The task is to find, among 11 crystals that contain sulfur, one with a band gap of 1.62 eV, within 0.08 eV. Candidates are calculated one by one with HSE06 in VASP. We start from earlier calculations of the volume per atom. The table gives it for every candidate.

| candidate | structure | volume per atom (Å³) |
|---|---|---|
| Cu2GePbSe2S2 | C2 | 22.9 |
| CdAg2SnTe3S | Cc | 31.5 |
| ZnHg2PbS4 | R3m | 26.4 |
| YInS2 | R3m | 25.9 |
| ZnCuAgSnS4 | I-4 | 21.6 |
| Pb4TeSeS2 | P2/m | 29.2 |
| ScInAg2S4 | I-4 | 24.6 |
| InCuTeS | Cc | 25.8 |
| ZnIn2Se3S | Cm | 26.8 |
| CuBS2 | I-42d | 14.1 |
| Zr2Hf2SeS7 | Cm | 23.7 |

We rely on a trend seen in crystals that contain sulfur. There, the band gap is mostly smaller when the volume per atom is larger. The trend applies only to crystals that contain sulfur.

1. First comes ZnHg2PbS4. The calculated band gap is 1.34 eV.
2. Since the result is too low, the next choice is ScInAg2S4, with a smaller volume per atom of 24.6 Å³. The calculation gives 2.67 eV.
3. Drawing a straight line through the last two points gives a volume per atom near 26.0 Å³. YInS2, at 25.9 Å³, is the nearest remaining choice. It yields 1.58 eV.

This is within the tolerance. The search is complete.